We search 8 crystals of space group Cmmm that contain platinum for a volume per atom of 16.44 Å³, within 0.20 Å³. One candidate is calculated at a time, with LDA in VASP. Candidates and their known mean atomic mass:

```
candidate  mean atomic mass (u)
Mn2FePt3                  125.2
YNi2Pt3                   131.9
MnFeNiPt                   91.1
Ni2Pt                     104.2
YNiPt4                    154.7
CoPt3O6                    74.0
Al4Ni3Pt                   59.9
Ag3Pt                     129.7
```

The choice follows a trend seen in earlier results for crystals of space group Cmmm that contain platinum. When the mean atomic mass is higher, the volume per atom is mostly larger too.

First we calculate Mn2FePt3. The volume per atom is 13.06 Å³.

This falls short. The next candidate, YNiPt4, has a higher mean atomic mass of 154.7 u. Its result is 16.42 Å³.

This is the crystal the search looked for.